We want the share of C replaced by Li that brings the distance to the site's neighbours of C (sheet) to 2.1794 Å. A deviation of up to 0.0003 Å is accepted. The runs use MACE-MPA-0, in MACE. Calculations can be run at 0, 1.39, 2.08 and 3.12 %, and at no other setting.

We start at 0 %. The result is 1.4152 Å.

Starting at an extreme setting gave a value that was too low. Only one direction is now open. The next run uses 2.08 % and returns 2.1788 Å.

The value moved towards the target but did not reach it. So we carry on to 3.12 %. It gives 2.1795 Å.

That is close enough to 2.1794 Å. The search stops after three runs.